Using PBEsol in GPAW, we calculate the minimum direct gap of 16 crystals of space group Pm one by one until we find a minimum direct gap of 3.067 eV within 0.100 eV. The mean atomic mass is already known for every candidate and is listed below.

```
candidate	mean atomic mass (u)
HgPb3SeS3	124.7
MgZn2CdSe4	72.9
MgZn2CdS4	49.5
MgZn7Te8	93.9
Al5GaSb3As3	66.2
Si3Sn3N8	39.5
Ca2ZrSnO6	38.6
Zn2TeSe	84.3
Zn6Cd2TeSeS6	63.5
Al5GaAs6	54.5
Zn2Cd2TeSe3	90.0
K2PNO6	21.9
CsGeI2F	95.7
SiGe2SnO8	35.0
TaNbAs2O8	46.0
ZrTi3O8	30.2
```

What we know from crystals of space group Pm is that a higher mean atomic mass tends to come with a smaller minimum direct gap. The choice of candidates follows from this.

For MgZn2CdSe4, the first crystal we calculate, the minimum direct gap is 1.228 eV. As the value falls short of the target, the next candidate is chosen with a lower mean atomic mass. This is K2PNO6 (21.9 u), which yields 3.063 eV. This crystal matches the target of 3.067 eV, and the search ends after two runs.